### The density of Si5GeN8 (Pm) as a function of strain along [010] under uniaxial stress, with a search for a target value

I look for the strain along [010] under uniaxial stress at which the density of Si5GeN8 (Pm) comes to 3.609 g/cm³, within 0.005 g/cm³, using PBEsol in VASP 6.6.1. Runs were possible only at -2.4, -1.2, 0, +1.2 and +2.4 %, so the answer is limited to these settings.

My first run is at -2.4 % and yields 3.634 g/cm³. So far the result is too high, and stretching a crystal usually lowers its density. I therefore tried 0 % next and got 3.580 g/cm³.

The last two runs, joined by a straight line, point to about -1.3 %. I take -1.2 % as the nearest setting and obtain 3.607 g/cm³. With this, the search is done. The result is within the tolerance, and it took three runs.